Selection by minimum optical phonon frequency within a set of crystals of space group Imm2 that contain arsenic

The question is which of 12 crystals of space group Imm2 that contain arsenic has a minimum optical phonon frequency of 55.2 cm⁻¹, within 3.0 cm⁻¹. The minimum optical phonon frequency is calculated one candidate at a time with PBEsol in VASP 6.6.1. The table below gives the bulk modulus of each candidate, taken from earlier calculations.

| candidate | bulk modulus (GPa) |
|---|---|
| Ga3Sb2As | 55.9 |
| Ta2AsP | 205.1 |
| B3Sb2As | 115.5 |
| Ga5SbAs2P2 | 70.4 |
| Al5As4P | 75.1 |
| Al2GaAsP2 | 81.0 |
| In3Sb2As | 46.4 |
| Al3Sb2As | 59.0 |
| AlGa2SbAs2 | 62.8 |
| Nb2AsP | 190.6 |
| Al5Sb3As2 | 59.9 |
| Ga2In3As5 | 60.2 |

The choice of candidates follows a trend seen in earlier results for crystals of space group Imm2 that contain arsenic. In these, a higher bulk modulus usually comes with a higher minimum optical phonon frequency.

We start with Ga3Sb2As. The calculation gives 49.0 cm⁻¹. The result falls short of the target. So we choose AlGa2SbAs2, whose bulk modulus is higher at 62.8 GPa. Its result is 58.2 cm⁻¹. This matches the target of 55.2 cm⁻¹ within the tolerance. It is the crystal that was sought.